## Locating a target formation energy among crystals that contain palladium

Calculations with MACE-MPA-0 in MACE 0.3.16 are made for one candidate at a time, to find which of 15 crystals that contain palladium has a formation energy of -0.494 eV/atom within 0.030 eV/atom.

The candidates are listed below together with their volume per atom, taken from earlier calculations.

```
candidate   structure  volume per atom (Å³)
ZnPd5Se        P4/mmm                16.113
Pd2BC2         I4/mmm                10.723
CoNi3Pd2           C2                12.625
MnCo4Pd2Pt       Pmmm                13.155
CoPd          WC type                13.447
Co3Pd            Pmmm                12.237
Pd2Ru2SiGe      P-6m2                13.923
FePd3            Pmmm                14.789
LiGa2Pd       Heusler                14.763
Ni3PdSi8         Cmmm                14.269
NiPd2RuSi8         Cm                15.255
Ni2Pd            Immm                12.536
Pd3PtS4          Fmmm                19.279
PdPbO2           Imma                16.137
PdSn             Pnma                19.936
```

For crystals that contain palladium, a larger volume per atom has mostly been found together with a lower formation energy. The next candidate is chosen on this basis.

The search starts with Ni3PdSi8, giving -0.292 eV/atom.

Too high a value is obtained, so the search moves to a larger volume per atom. For ZnPd5Se, with 16.113 Å³, the result is -0.312 eV/atom.

The value lies above the target. The next candidate, PdPbO2, has a larger volume per atom (16.137 Å³) and yields -0.933 eV/atom.

From the results so far and the rule that guided the search, the wanted crystal is expected to have a volume per atom between 16.113 Å³ and 16.137 Å³. No untried candidate falls in this range, so the search is ended here. The closest result was obtained for ZnPd5Se, with -0.312 eV/atom.